The aim is a density of 3.35 g/cm³ for H2C6S2I2O (P-1), within 0.03 g/cm³. The pressure required is searched for with r2SCAN+D3(BJ) in the unnamed code. No settings other than 0, 1.5, 3 and 4.5 GPa were considered in the runs.

Starting at 0 GPa, a value of 3.09 g/cm³ is obtained.
The result is too low, and pressure raises the density. The next setting is therefore 3 GPa, for which 3.55 g/cm³ is obtained.
The target is estimated at about 1.7 GPa by a straight line through the last two points. A run at 1.5 GPa, the nearest available setting, gives 3.37 g/cm³.
The target of 3.35 g/cm³ is met within the tolerance, and the search is stopped.